My aim was to find the share of Mg replaced by Sb for which the gap between filled and empty levels of Mg2PN3 (Cmc2_1) comes to 1.40 eV with an accuracy of 0.02 eV. I did this with HSE06 in the unnamed code. I could only run the calculations at 0, 6.25, 12.5 and 25 %.

My first run, at 6.25 %, gave 1.46 eV. With the value too high and only one point so far, I needed a second run to see the trend. At 0 % I got 5.09 eV.

To correct the wrong direction of the last step, I ran 25 % next and obtained 0.58 eV. The target lay between the results at 6.25 % and 25 %, so I tried 12.5 %, which lies between them. It gave 1.40 eV. Because this result is within the tolerance of the target, I did not need any further runs.

I have collected every run in the following table, keeping the order in which they were done.

```
share replaced (%)	gap between filled and empty levels (eV)
6.25	1.46
0	5.09
25	0.58
12.5	1.40
```